## Finding the biaxial strain in the (0001) plane that gives Al5Ni2 (R-3m) the wanted volume per atom

Problem: at which biaxial strain in the (0001) plane does the volume per atom of Al5Ni2 (R-3m) reach 14.50 Å³, to within 0.03 Å³? We answer this with PET-OMat-S calculations in UPET. Keep in mind that calculations are available only at -0.8, 0, +0.8 and +1.6 %, so the answer has to be one of these settings.

We start at 0 % and obtain 14.18 Å³.

So far the result is too low. Recall that stretching a crystal usually gives it more volume. Following that, we try +0.8 % next and obtain 14.35 Å³.

The linear estimate through the last two runs is about +1.51 %. At +1.6 %, the nearest setting available, the result is 14.52 Å³.

This meets the target of 14.50 Å³ within the tolerance, so no further runs are needed.

All runs discussed so far are collected below in the order in which they were made.

```
strain (%)  volume per atom (Å³)
0                          14.18
0.8                        14.35
1.6                        14.52
```